### Determination of the share of In replaced by Al at which GaInAs2 (Cm) attains a given lattice parameter a

Calculations with r2SCAN in GPAW are used to determine the share of In replaced by Al at which the lattice parameter a of GaInAs2 (Cm) equals 21.2773 Å, within 0.0600 Å. Calculations can be carried out at the following settings only: 0, 33.3, 66.7 and 100 %.

The search is begun at 66.7 %, where 21.1476 Å is found. This is too low, and from a single run the direction of the next step cannot be known. A second run is therefore made at 100 %, giving 20.8731 Å. As the last step led away from the target, the next run is placed on the other side, at 0 %, giving 21.6685 Å. The target is bracketed by the runs at 0 % and 66.7 %. At 33.3 %, which lies in between, a value of 21.4398 Å is obtained. The search is ended without success. Although 21.2773 Å is bracketed by the results for 33.3 % and 66.7 %, both lie outside the tolerance. The best available setting is 66.7 %, with 21.1476 Å, while interpolation suggests that the target would be reached at about 52 %.